Using CP2K 2026.2 and LDA, a series of runs was performed on AlNi (CsCl type) to locate the pressure at which its Fermi velocity equals 7.747 ×10⁵ m/s within 0.007 ×10⁵ m/s. Only the following settings can be computed: 0, 2, 4 and 8 GPa.

The first run, at 0 GPa, gives 7.599 ×10⁵ m/s. The value from the first run, taken at an end of the range, was too low. Since the search cannot go further in that direction, it proceeds to 2 GPa, where the value is 7.639 ×10⁵ m/s.

A straight line through the last two runs reaches the target at about 7.4 GPa. The nearest available setting, 8 GPa, gives 7.748 ×10⁵ m/s. The result is within the tolerance, so no further runs are needed. The search required three runs in total.